Among 11 crystals of space group R3m that contain phosphorus, we look for a Young's modulus of 61.4 GPa within 1.0 GPa. Candidates are run one after another, with PET-OMat-S in UPET 0.3.1.

We already have the formation energy of every candidate from earlier calculations. The table shows them.

| candidate | formation energy (eV/atom) |
|---|---|
| In4CdP4S | −0.3072 |
| Al5SbAs3P | −0.4072 |
| Ga2In3As2P3 | −0.2624 |
| In5SbAs3P | −0.1860 |
| In2Ni3PBr | −0.2366 |
| Al3Ga2Sb4P | −0.1897 |
| AlIn4Sb2P3 | −0.1436 |
| Ga5SbAs3P | −0.2784 |
| Ga7Sb3P4 | −0.2239 |
| Al7As5P2 | −0.5155 |
| Ga5Sb4P | −0.1507 |

In crystals of space group R3m that contain phosphorus, a lower Young's modulus mostly goes with a higher formation energy, according to earlier results. This guides the search.

First candidate: Ga2In3As2P3, with 82.4 GPa. Above target. AlIn4Sb2P3 has a higher formation energy, −0.1436 eV/atom, and gives 61.2 GPa. The result meets the target of 61.4 GPa, so this is our crystal.